### Matching a required mean nearest-neighbour distance within crystals that contain arsenic

We calculate the mean nearest-neighbour distance of 9 crystals that contain arsenic one by one with PBEsol in the unnamed plane-wave code until one lands within 0.0300 Å of 2.9063 Å.

We have the mean atomic mass for all candidates in advance, as listed here.

```
candidate      structure  mean atomic mass (u)
Li2Mg2BiAs          Pmm2                    58
Ga3AsN2             P3m1                    52
Ga2AsP             I-42d                    61
Ba2MgAs2          Cmc2_1                    90
AlFe6AsN2          I-42m                    46
Co2SbAs               Cm                    79
InAs           rock salt                    95
AlGa2InBi2As2         Pm                   106
GaAlAs2            P-4m2                    62
```

Among crystals that contain arsenic, those with a higher mean atomic mass mostly have a larger mean nearest-neighbour distance, according to earlier results. We use this to choose the next candidate. First, Li2Mg2BiAs yields 2.7233 Å. Below target. Next comes GaAlAs2, with a higher mean atomic mass (62 u), and the result is 2.4541 Å. The value for GaAlAs2 goes the wrong way despite its mean atomic mass. The rule of thumb has limits, and the search carries on. To raise the value, we pick a crystal with a higher mean atomic mass, Ba2MgAs2 at 90 u. It gives 2.9087 Å. This crystal fits the target of 2.9063 Å, and the search stops here.